**Finding the strain along [010] under uniaxial stress at which BaSnP2O8 (C2/m) reaches a chosen volume per atom**

We want to know the strain along [010] under uniaxial stress for which the volume per atom of BaSnP2O8 (C2/m) comes to 14.832 Å³ within 0.010 Å³. Calculations with MACE-MPA-0, carried out in MACE 0.3.16, will tell us. The calculations in this exercise can only be run at the following settings: -4.5, -3, -1.5 and 0 %.

As a starting point we take 0 %, and the result is 14.923 Å³. Our current result is too high, and we know that stretching a crystal usually gives it more volume. This tells us which side of the range to search, and the next run, with −3 %, gives 14.804 Å³. One of the runs at −3 % and 0 % is above the target and the other below, so we choose −1.5 % between them. The result is 14.864 Å³. The search ends without a match. The neighbouring settings −3 % and −1.5 % give results on either side of the target of 14.832 Å³, but neither falls within the tolerance. The closer of the two is −3 %, with 14.804 Å³, and a straight line between the two results would reach the target at about −2.3 %.

Here are all the runs from this section, listed in the order they were carried out.

\begin{tabular}{lr}
\hline
strain (\%) & volume per atom (Å³) \\
\hline
0 & 14.923 \\
-3 & 14.804 \\
-1.5 & 14.864 \\
\hline
\end{tabular}